Setting the electronic permittivity of SiC (P6_3mc) by pressure

The aim here is to find the pressure at which SiC (P6_3mc) has an electronic permittivity of 7.097, give or take 0.006. Each run uses PBEsol in Quantum ESPRESSO 7.5. For this, the options are 0, 4, 8 and 12 GPa, with nothing outside that list.

Run one is at 0 GPa and comes out at 7.180. Run one used an extreme setting, and its value was too high. That leaves settings on one side only, and 8 GPa comes next, giving 7.100. That falls within tolerance, which finishes the search in two runs.